# Adjusting the shear strain between [001] and [010] to obtain a chosen mean nearest-neighbour distance for Ti3Se4 (C2/m)

At which shear strain between [001] and [010] does the mean nearest-neighbour distance of Ti3Se4 (C2/m) come to 2.579 Å, within 0.001 Å? This is determined here by calculations with r2SCAN, carried out in VASP. Only the settings 0, +1.5, +3 and +4.5 % were available for the runs.

We start at 0 %, where the calculation yields 2.587 Å. The opening run sat at one end of the available settings, and the value it produced was too high. The remaining candidates all lie on one side, so +1.5 % comes next. Its result is 2.584 Å. From the last two runs, a linear estimate puts the target at about +4.0 %. The closest setting available is +4.5 %, and there the result is 2.579 Å. This is within the tolerance of the target, so the search ends here.